Selecting from films that contain ruthenium by work function

Goal: among 11 films that contain ruthenium, find one with a work function of 4.0 eV within 0.1 eV. Each candidate is calculated in turn with PBEsol using GPAW. Known values of the mean nearest-neighbour distance, from earlier calculations, for each candidate:

```json
[
  {"candidate": "Fe3Ru2(0001)", "crystal structure": "–", "film": "10 Å, Ru at the surface", "mean nearest-neighbour distance (Å)": 2.41},
  {"candidate": "ScRu(110)", "crystal structure": "CsCl type", "film": "9.0 Å", "mean nearest-neighbour distance (Å)": 2.69},
  {"candidate": "Al2CuRu(110)", "crystal structure": "Cmme", "film": "8.6 Å", "mean nearest-neighbour distance (Å)": 2.50},
  {"candidate": "RuSi(110)", "crystal structure": "CsCl type", "film": "12.4 Å", "mean nearest-neighbour distance (Å)": 2.47},
  {"candidate": "Al3NiRu2(100)", "crystal structure": "Cmmm", "film": "4.1 Å", "mean nearest-neighbour distance (Å)": 2.51},
  {"candidate": "Al4CuRu(11-20)", "crystal structure": "R-3m", "film": "4.1 Å", "mean nearest-neighbour distance (Å)": 2.44},
  {"candidate": "AlCuRu2(100)", "crystal structure": "Pmn2_1", "film": "6.5 Å", "mean nearest-neighbour distance (Å)": 2.55},
  {"candidate": "NiRuSi4(101)", "crystal structure": "P4/mmm", "film": "9.5 Å", "mean nearest-neighbour distance (Å)": 2.33},
  {"candidate": "TaVRu2(110)", "crystal structure": "P4/mmm", "film": "6.2 Å", "mean nearest-neighbour distance (Å)": 2.57},
  {"candidate": "GaRu2Bi(001)", "crystal structure": "P2_1", "film": "5.1 Å", "mean nearest-neighbour distance (Å)": 2.54},
  {"candidate": "BaRu2As2(101)", "crystal structure": "I4/mmm", "film": "7.8 Å", "mean nearest-neighbour distance (Å)": 2.59}
]
```

Guiding the choice is a trend from earlier results for films that contain ruthenium: those with a larger mean nearest-neighbour distance mostly have a smaller work function.

A first calculation, for AlCuRu2(100), returns 4.9 eV. Above target, so the search moves to a larger mean nearest-neighbour distance: ScRu(110) at 2.69 Å gives 4.1 eV. This crystal is the one sought, matching 4.0 eV. The search ends after two runs.